We want the shear strain between [100] and [001] at which Al2GaAs2P (Imm2) has a minimum direct gap of 1.431 eV, to within 0.020 eV, and we find it with PBEsol calculations in VASP. Runs are possible at 0, +2.25, +4.5 and +6.75 %, and at no other settings.

At 0 %, the first calculation comes out at 1.605 eV.

The opening run sat at one end of the range of settings, and its value was too high. With only one direction left to explore, we move to +2.25 %, which produces 1.558 eV.

The last two runs, joined by a straight line, reach the target at roughly +8.3 %. So the next run is at +6.75 %, the nearest setting available, giving 1.286 eV.

Drawing a straight line through the last two results puts the target near +4.4 %. We take +4.5 %, the closest setting on offer, and get 1.434 eV.

This is close enough to the target of 1.431 eV, and the search stops.

Here is the full list of runs, set out in the order in which they were made.

| strain (%) | minimum direct gap (eV) |
|---|---|
| 0 | 1.605 |
| 2.25 | 1.558 |
| 6.75 | 1.286 |
| 4.5 | 1.434 |